Searching crystals that contain scandium for a target band gap

The target is a band gap of 1.551 eV, within 0.200 eV. There are 11 crystals that contain scandium to choose from. Candidates are calculated one by one, using G0W0@PBEsol in VASP. Before these calculations, the structures were relaxed. The method for that step was PBEsol. The mean atomic mass is already available for all candidates. The table gives it.

| candidate | structure | mean atomic mass (u) |
|---|---|---|
| KScHf2O6 | Amm2 | 53.70 |
| YScSiGeO7 | P1 | 31.51 |
| ScAlO3 | R3c | 23.99 |
| ScCuS2 | P3m1 | 43.16 |
| Sc3InN4 | Cmmm | 38.21 |
| ScAl2BiO6 | P-3m1 | 40.39 |
| YScAl2O6 | P-3m1 | 28.38 |
| ScBO3 | R-3c | 20.75 |
| ScInO3 | P6_3/mmc | 41.55 |
| YScGaN3 | P3m1 | 40.93 |
| Sc2AlB3N6 | P31m | 19.45 |

For crystals that contain scandium, earlier results link two properties. When the mean atomic mass is higher, the band gap is mostly smaller. The search follows this trend. First comes YScSiGeO7. Its result is 6.725 eV. That is too high. So the next crystal should have a higher mean atomic mass. The choice is ScCuS2, with a mean atomic mass of 43.16 u. It gives 1.746 eV. The value lies within the tolerance. The crystal we wanted has been found.